For MnFe3Ge8 (C222), I want to know at which strain along [010] under uniaxial stress the transverse strain equals 0.462 % to within 0.040 %. I run the unnamed code with LDA at a series of settings to find out. Runs are possible only at -2, -1, +1 and +2 %, so the answer has to come from these settings.

At +1 % I get −0.216 %. The value so far was too low. Since a crystal that is stretched in one direction usually shrinks across it, I moved to −1 %, on the side this points to, and obtained 0.233 %.

A straight line through the last two runs reaches the target at about −2.0 %. The nearest available setting is −2 %, which gives 0.475 %. Since this is within the tolerance, no further runs were needed.